Share of N replaced by F as a control on the lattice parameter a of GeN2 (Pa-3)

Our target is a lattice parameter a of 4.7460 Å for GeN2 (Pa-3), within 0.0030 Å. We vary the share of N replaced by F and calculate each setting with PET-OMAD-S in UPET. Here the calculation accepts only a few settings, namely 0, 3.12, 6.25 and 12.5 %.

At 6.25 %, our first run yields 4.7139 Å. We fall short of the target, but one point does not tell us which way to move. A second run at 0 % gives 4.6833 Å. We fit a straight line to the last two runs and read off about 12.8 %. The run at 12.5 %, nearest to that, gives 4.7448 Å. That value lies close enough to the target, 4.7460 Å, and we stop after three runs.

For reference, the table sets out all the runs so far, from first to last.

| share replaced (%) | a (Å) |
|---|---|
| 6.25 | 4.7139 |
| 0 | 4.6833 |
| 12.5 | 4.7448 |